This brief records a search among 11 crystals that contain aluminium for an effective hole mass of 0.363 mₑ (tolerance 0.030 mₑ). Each candidate is calculated in turn with VASP at the r2SCAN level.

For each candidate, the minimum direct gap has already been calculated. These values are as follows.

| candidate | minimum direct gap (eV) |
|---|---|
| AlIn4N5 (R3m) | 0.31 |
| Sc5Al3N8 (P3m1) | 2.32 |
| ScAlInN3 (Imm2) | 2.55 |
| SrZrAl2O6 (I-42m) | 3.24 |
| ScAlO3 (Imma) | 4.00 |
| Al5GaAs6 (Pmm2) | 1.77 |
| GaAlP2 (Pmc2_1) | 1.93 |
| TaAlPb2O6 (Fm-3m) | 3.22 |
| YSc2AlN4 (I-4m2) | 0.83 |
| Al2GaP3 (Imm2) | 2.23 |
| SrHfAl2O6 (I-42m) | 3.71 |

In earlier results for crystals that contain aluminium, the minimum direct gap and the effective hole mass mostly rise together, so that a larger minimum direct gap tends to accompany a larger effective hole mass. This informs the choice of candidate. For the first candidate, ScAlInN3, the effective hole mass comes out as 0.556 mₑ. Being too high, the last result points to a smaller minimum direct gap. GaAlP2, with 1.93 eV, is calculated next and gives 0.367 mₑ. With this result inside the tolerance, the crystal is identified and the search stops.